Selecting a crystal from crystals that contain scandium by its band gap

This search looks among 10 crystals that contain scandium for one whose band gap is 1.491 eV within 0.090 eV, calculating candidates one by one with PBE in GPAW. The calculations start from structures that had already been relaxed with PBEsol. The table below gives the known mean atomic mass of each candidate.

```
candidate            mean atomic mass (u)
YScGaN3 (Cm)                           41
Sc2GeTe2Se2 (Imm2)                     82
Sc3Ga2InN6 (C2/m)                      39
YScTa2Ga4As4 (C222)                    90
ScGaSeS2 (P2/m)                        52
LiScS2 (R-3m)                          29
ScGaN2 (P3m1)                          36
Y2ScAlO6 (P4/mmm)                      35
Sc2GaAs2P (P-6m2)                      57
LuMg6Sc (P-6m2)                        46
```

Among crystals that contain scandium, a higher mean atomic mass has mostly gone with a smaller band gap in earlier results, which helped direct the search.

For the first candidate, Sc2GaAs2P, the calculation gives 0.000 eV. This is too low, so a crystal with a lower mean atomic mass comes next: LiScS2, whose mean atomic mass is 29 u. It gives 1.431 eV. The search thus ends with this crystal as the one that was sought.